The question was at which strain along [001] under uniaxial stress the basal-plane phonon-limited resistivity at 300 K of ZrH2 (I4/mmm) comes to 11.1 μΩ cm, within 0.2 μΩ cm. We answered it with r2SCAN calculations in the unnamed plane-wave code. Runs can be performed at -3.6, -2.4, -1.2 and 0 %, and at no other setting.

A first calculation at 0 % yielded 14.6 μΩ cm. Starting at the limit of the range, the first run gave too high a value. The remaining settings all lie on one side of it. Of these, −1.2 % comes next. Its run gives 13.0 μΩ cm.

Drawing a straight line through the last two results gives about −2.6 % for the target. The closest setting available, −2.4 %, gave 11.9 μΩ cm. A straight line through the last two runs reaches the target at about −3.3 %. The nearest available setting is −3.6 %, which gave 11.0 μΩ cm. This meets the tolerance. In total, the search required four runs.

The table that follows reports each run in the order of calculation.

| strain (%) | basal-plane phonon-limited resistivity at 300 K (μΩ cm) |
|---|---|
| 0 | 14.6 |
| −1.2 | 13.0 |
| −2.4 | 11.9 |
| −3.6 | 11.0 |